**Finding a crystal with a required minimum direct gap among crystals of space group P4/mmm**

The task is to find, among 11 crystals of space group P4/mmm, a crystal whose minimum direct gap is 5.71 eV, allowing a deviation of 0.20 eV. We calculate the candidates one after another with PW91 in GPAW. Earlier calculations have already given the formation energy of every candidate. These values are collected in the following table.

| candidate | formation energy (eV/atom) |
|---|---|
| Ba2InAgO4 | -1.84 |
| SrZnF4 | -2.98 |
| ScInN2 | -0.76 |
| BaSrF4 | -3.92 |
| Lu2ScAlO6 | -3.02 |
| Ca2InAgO4 | -1.70 |
| CaF2 | -3.72 |
| Sr2InAgO4 | -1.81 |
| ScAlN2 | -1.43 |
| InAlN2 | -0.19 |
| SrCdF4 | -3.05 |

Among crystals of space group P4/mmm, a higher formation energy has mostly gone together with a smaller minimum direct gap in earlier results. This helps us decide which candidate to try next. Our starting candidate is Lu2ScAlO6, whose minimum direct gap is found to be 2.96 eV. We are below the target, so we look for a lower formation energy. The choice falls on BaSrF4, with -3.92 eV/atom, which gives 6.69 eV. Assuming a straight line through the two most recent points, the target should correspond to a formation energy of about -3.68 eV/atom. We therefore calculate CaF2, whose formation energy of -3.72 eV/atom is closest, and obtain 5.79 eV. With this result we have found the crystal we were looking for, and no further candidates need to be examined.